Our task is to find the biaxial strain in its plane for which the mean nearest-neighbour distance of WS2 (single layer) comes to 2.421 Å, allowing a deviation of 0.001 Å. The calculations are done with GFN1-xTB in tblite 0.8.0. Keep in mind that the search is limited to the settings 0, +0.5, +1 and +2 %, because runs can only be carried out at these.

A first run at 0 % returns 2.417 Å. The result so far is too low. Since stretching a crystal usually moves its atoms apart, the next setting should lie on the side that corrects this, so we ran +1 %, which gave 2.424 Å. A straight line through the last two runs reaches the target at about +0.57 %. The nearest available setting is +0.5 %, which gives 2.421 Å. This meets the target within the tolerance, and the search stops here. All together, three runs were made.